For Si5Ge3 (Amm2), the strain along [010] under uniaxial stress was varied to bring the volume per atom to 20.94 Å³, within 0.02 Å³. Each run was a PBEsol calculation in GPAW. Runs were possible only at the settings -2.4, -1.6, -0.8 and 0 %, so the calculations were limited to these values.

The first run, at 0 %, gave 21.10 Å³.

At this point the value was too high. From physics, stretching a crystal usually gives it more volume. Following this, -1.6 % was run next and gave 20.90 Å³.

The target was enclosed by the runs at -1.6 % and 0 %. A run at -0.8 %, between them, gave 21.00 Å³.

The search stopped with no setting inside the tolerance. Between the neighbouring settings -1.6 % and -0.8 % the result passed 20.94 Å³, but neither point was near enough. The closest was -1.6 %, which gave 20.90 Å³. Drawing a straight line between the two results gave roughly -1.28 % for the target.